A target density for W2MoO9 (Cmmm): search over the biaxial strain in the (001) plane

The biaxial strain in the (001) plane is sought at which the density of W2MoO9 (Cmmm) reaches 5.838 g/cm³, within 0.010 g/cm³. This is answered by calculations with PBEsol in VASP 6.6.1. Calculations can be carried out at -2.25, -1.5, -0.75 and 0 %, and at no other settings.

The search is started at 0 %. The result is 5.598 g/cm³. -1.5 % is chosen next. The reason is that the current value is too low and stretching a crystal usually lowers its density. The run at -1.5 % gives 5.760 g/cm³.

A straight line through the last two results points to about -2.22 %. The closest available setting, -2.25 %, gives 5.844 g/cm³. The target of 5.838 g/cm³ is therefore reached within the tolerance. The search stops here.